The question here is at which biaxial strain in the (0001) plane the maximum zone-centre phonon frequency without LO shift of ZrSnO3 (R3m) reaches 594.63 cm⁻¹, within 2.00 cm⁻¹. We answer it with PBEsol calculations in VASP. The set of settings that can be run is fixed to -1, -0.5, 0, +0.5 and +1 %.

Running at 0 % first, we obtain 583.98 cm⁻¹.

Too low so far. A second run at +1 % will show which direction to take, and it gives 563.88 cm⁻¹.

Going by a straight line through the two latest results, the target should be at roughly -0.53 %. So we take -0.5 %, the nearest available, and obtain 593.89 cm⁻¹.

This meets the target within the tolerance. The search took three runs in total.